# The biaxial strain in the (110) plane at which Fe (bcc) reaches a target density

We ask at which biaxial strain in the (110) plane the density of Fe (bcc) reaches 8.498 g/cm³, within 0.020 g/cm³. We answer this with PBEsol calculations in VASP. Calculations are available only at 0, +1, +2 and +3 %.

We begin with 0 %, which gives 8.590 g/cm³. The current result is too high. It is known that stretching a crystal usually lowers its density. This points to +1 %, which yields 8.485 g/cm³.

With this result inside the tolerance, the search stops. An interpolation between the runs places exactly 8.498 g/cm³ near +0.88 %.